The aim is to find, among 15 films that contain aluminium, one with an ionisation energy of 5.598 eV, give or take 0.050 eV. Candidates are calculated one by one with PBE in Quantum ESPRESSO 7.5. The table below shows each candidate's band gap, as found in earlier calculations.

```
candidate           crystal structure                     film  band gap (eV)
Al5AsP3N(100)                       –    8 Å, N at the surface            1.3
AlInCu2Se4(11-20)               P-3m1                    7.9 Å            1.6
AlAgO2(11-20)                    R-3m                    5.8 Å            1.5
AlGa3O6(100)                        –  12 Å, Al at the surface            2.4
AlInBiSb(11-20)                   R3m                    4.6 Å            1.0
AlGa3Sb2As2(11-20)               P3m1                    4.2 Å            1.6
YSc2AlN4(010)                    C2/m                    6.4 Å            1.0
Al4GaAs2P3(100)                  Imm2                    7.9 Å            1.3
Al2InSbP2(010)                      –  12 Å, Sb at the surface            0.3
AlGaPN(11-20)                     R3m                    5.3 Å            0.7
Al3AsP2(010)                     Imm2                   11.8 Å            1.1
Al5As4P(100)                     Imm2                    6.0 Å            0.3
GaAlN2(100)                    Pca2_1                    8.2 Å            2.0
AlCuTe2(11-20)                   R-3m                    8.0 Å            1.9
Al4SbAs3(11-20)                   R3m                   10.4 Å            0.6
```

In earlier results for films that contain aluminium, a higher ionisation energy mostly came with a larger band gap, so the band gap serves as a guide. For the first candidate, AlGa3Sb2As2(11-20), the calculated ionisation energy is 5.293 eV. The result is below the target. Moving to a larger band gap, we try AlCuTe2(11-20) (1.9 eV), which gives 5.216 eV. The result for AlCuTe2(11-20) moved away from the target, against the rule of thumb, so band gap is not all that counts. The search goes on. Since the value falls short, we turn to AlGa3O6(100), with a larger band gap of 2.4 eV. The result is 6.746 eV. The last two results, taken on a straight line, suggest a band gap of roughly 2.0 eV. Nearest to that among the rest is GaAlN2(100) (2.0 eV), giving 5.627 eV. This crystal fits the target, and the search ends here.